**Screening crystals of four elements by volume per atom**

Which of 16 crystals of four elements has a volume per atom of 29.277 Å³, within 0.700 Å³? We calculate the volume per atom with rev-vdW-DF2 in VASP 6.6.1, one candidate at a time. The mean atomic mass of every candidate is already known:

| candidate | mean atomic mass (u) |
|---|---|
| InAgH2O2 (Amm2) | 43 |
| MnBeSbCl (Cm) | 55 |
| Mg2Ga2Te2S3 (P-3m1) | 60 |
| CdCu2Sn3O6 (P4mm) | 58 |
| AlInAsCl (R3m) | 63 |
| GeSnSeS (Pc) | 76 |
| NbCr2WN2 (P4mm) | 68 |
| Zr2HfTiS8 (P3m1) | 55 |
| Mo4Te2Se3S3 (P3m1) | 81 |
| AlGe2SbTe5 (P3m1) | 104 |
| GaBSbN (Pmm2) | 54 |
| NbSi3SnC3 (P3m1) | 41 |
| CdGe2SnO5 (P3m1) | 51 |
| SiGe2PbTe5 (P3m1) | 113 |
| Al2Ga2Sb3P (Cmm2) | 74 |
| AlCoBi2O6 (Pmm2) | 60 |

The choice follows a trend seen in earlier results for crystals of four elements. Those with a higher mean atomic mass mostly have a larger volume per atom. The candidate CdCu2Sn3O6 goes first and gives 15.055 Å³. Since the value is too low, we choose AlGe2SbTe5, whose mean atomic mass is higher at 104 u. Its result is 28.410 Å³. The last two results, joined by a straight line, call for a mean atomic mass near 107 u. Among the candidates left, SiGe2PbTe5 at 113 u comes nearest and gives 28.645 Å³. This crystal meets the target of 29.277 Å³. The search ends after three runs.